The task is to find a biaxial strain in the (0001) plane for LiAlO2 (R-3m). At that biaxial strain in the (0001) plane, the minimum direct gap should be 6.2 eV, within 0.1 eV. Calculations with LDA in Quantum ESPRESSO answer this. The crystal structures were relaxed beforehand with PBEsol. The settings at which a calculation may be performed are restricted to -2.4, -1.2, 0, +1.2 and +2.4 %.

The search begins at 0 %. There the value is 6.5 eV. The value is too high. With one run, the direction is open. A second run at +2.4 % yields 5.9 eV. A linear estimate puts the target near +1.2 %. The nearest setting available is +1.2 %. There the result is 6.2 eV. The target is met within the tolerance. That ends the search after three runs.